We want to find the biaxial strain in the (001) plane at which SiGeO4 (P-42_1m) has a volume per atom of 8.615 Å³, within 0.010 Å³. The runs are done with PET-OMAD-S in UPET. Keep in mind that calculations are available only at -0.8, 0, +0.8 and +1.6 %, so the answer has to be one of these settings.

The first run, at +1.6 %, gives 8.814 Å³. So far the result is too high. Recall that stretching a crystal usually gives it more volume. Following that, we try +0.8 % next and obtain 8.711 Å³. Fitting a straight line to the last two results suggests +0.05 %. Rounding to the nearest available setting, we run 0 % and get 8.612 Å³. This is within the tolerance, so the search stops here.